To find which of 9 crystals that contain zinc came to a Young's modulus of 44.82 GPa, within 2.00 GPa, candidates were calculated singly in UPET with PET-OMat-S. The following table lists the mean nearest-neighbour distance of every candidate, as obtained in earlier calculations.

```
candidate             mean nearest-neighbour distance (Å)
ZnSnTeC (I2_12_12_1)                               2.3066
Y2ZnP2Br2 (R3m)                                    2.5750
SrTiZnNi2 (Amm2)                                   2.4994
Nb2ZnCdO7 (C2)                                     1.9333
Zn2Sn2As3P (C2)                                    2.4793
GdZn2AgPt2 (Imm2)                                  2.7246
YZnSn (Imma)                                       2.9609
Ac2ZnPb (Heusler)                                  3.5162
Zn2Cd9HgS12 (Cm)                                   2.4919
```

The choice of candidates followed earlier results for crystals that contain zinc, in which a larger mean nearest-neighbour distance mostly came with a lower Young's modulus. GdZn2AgPt2 was calculated first. Its Young's modulus was 120.68 GPa. Since the value exceeded the target, the next candidate was Ac2ZnPb, with a larger mean nearest-neighbour distance of 3.5162 Å. Its result was 33.17 GPa. Since the value fell short of the target, the next candidate was YZnSn, with a smaller mean nearest-neighbour distance of 2.9609 Å. Its result was 47.54 GPa. The search stopped at this point. Its guiding rule, applied to the results obtained so far, pointed to a mean nearest-neighbour distance between 2.9609 Å and 3.5162 Å. No untried candidate had a mean nearest-neighbour distance in that interval. The nearest value found was 47.54 GPa, for YZnSn.